### Selecting crystals that contain gallium by their band gap: a worked example

The question is which of 15 crystals that contain gallium reaches a band gap of 0.99 eV, to within 0.09 eV. Each candidate is calculated separately with r2SCAN, using GPAW. The table below lists the formation energy for each candidate. These values come from earlier calculations.

\begin{tabular}{lrr}
\hline
candidate & structure & formation energy (eV/atom) \\
\hline
Ga3BiP2 & I-4m2 & -0.253 \\
GaCuTe2 & R-3m & -0.119 \\
GaAgTe2 & R-3m & -0.165 \\
GaCd2AgS4 & Pmn2\_1 & -0.734 \\
GaN & zinc blende & -0.605 \\
GaIn2 & P-62m & 0.066 \\
AlGaS3 & C2/m & -1.014 \\
Y2GaInAs4 & P4/mmm & -0.837 \\
ZnAlGaS4 & I-4 & -1.067 \\
Ga2Cu & P4/mmm & -0.085 \\
AlGaAg2Se4 & I-4 & -0.638 \\
GaIn2Sb3 & Cc & -0.232 \\
GaSnBr5 & Immm & -0.828 \\
ScAl2GaSb4 & Cm & -0.318 \\
Al2Ga5In3Sb10 & Pm & -0.236 \\
\hline
\end{tabular}

The choice is guided by earlier results for crystals that contain gallium. In these, the crystals with a higher formation energy mostly have a smaller band gap. First, GaAgTe2 is calculated. The result is a band gap of 0.00 eV. Too low. Following the rule of thumb, we pick GaN, with a lower formation energy of -0.605 eV/atom. The result is 2.14 eV. Linear estimate from the last two results: formation energy about -0.369 eV/atom. The nearest remaining candidate, ScAl2GaSb4 at -0.318 eV/atom, gives 1.04 eV. The result lies within the tolerance around the target, which makes this crystal the answer to the search.